# Sc2InN3 (Immm): search over pressure for a target lattice parameter a

Task: find the pressure at which the lattice parameter a of Sc2InN3 (Immm) reached 3.239 Å, within 0.002 Å. Calculations were run with PBE in SIESTA. We could run the calculations at 0, 2, 4 and 6 GPa, and at no other settings.

First run at 0 GPa: 3.260 Å. The value so far was too high. Since pressure usually shortens the lattice parameters, the next run used 2 GPa, on the side this pointed to, and gave 3.248 Å. A linear estimate placed the target at about 3.5 GPa. The run was made at 4 GPa instead, as the nearest possible setting, and gave 3.238 Å. This result was close enough to the target of 3.239 Å, within the tolerance, and the search was finished.